It is to be determined at which shear strain between [001] and [100] the lattice thermal conductivity at 300 K of Al3Sb2P (I-4m2) is 20.8 W/(m K), with a tolerance of 0.1 W/(m K). PBEsol calculations in VASP are used for this. Only the settings 0, +1.12, +2.25 and +3.38 % are available for the runs.

A first run was made at 0 %, giving 22.7 W/(m K). The first run used an extreme setting and gave too high a value. The search can therefore proceed in one direction only, and +1.12 % is selected next. The result is 21.2 W/(m K). Since the last step moved in the right direction but fell short, a run further on, at +2.25 %, was made and gave 21.1 W/(m K). The next run was made further along, at +3.38 %, because the last step had not gone far enough. It gave 20.8 W/(m K). This agrees with the target of 20.8 W/(m K) within the tolerance. The search is therefore completed, after four runs.

All runs described above are listed below in the order in which they were carried out.

| strain (%) | lattice thermal conductivity at 300 K (W/(m K)) |
|---|---|
| 0 | 22.7 |
| 1.12 | 21.2 |
| 2.25 | 21.1 |
| 3.38 | 20.8 |